**Searching over the pressure for a target Fermi velocity in InFeAgPd (F-43m)**

The task is to find the pressure at which InFeAgPd (F-43m) has a Fermi velocity of 4.370 ×10⁵ m/s, within 0.009 ×10⁵ m/s. The calculations are carried out with PBE in the unnamed code. Structural relaxation was done beforehand, with PBEsol. Calculations are possible at 0, 2, 4 and 8 GPa, but not at any setting in between.

At 8 GPa, the first calculation gives 4.196 ×10⁵ m/s. At the extreme setting the value is too low. With no setting further out to try, the search has to continue on the opposite side, and 4 GPa is the next candidate. Its result is 4.300 ×10⁵ m/s. A straight line through the last two runs reaches the target at about 1.3 GPa. The nearest available setting is 2 GPa, which gives 4.342 ×10⁵ m/s. From a straight line through the two most recent points, the target lies near 0.7 GPa. At 0 GPa, the nearest available setting, the result is 4.372 ×10⁵ m/s. As this falls within the tolerance, we stop the search, having made four runs in total.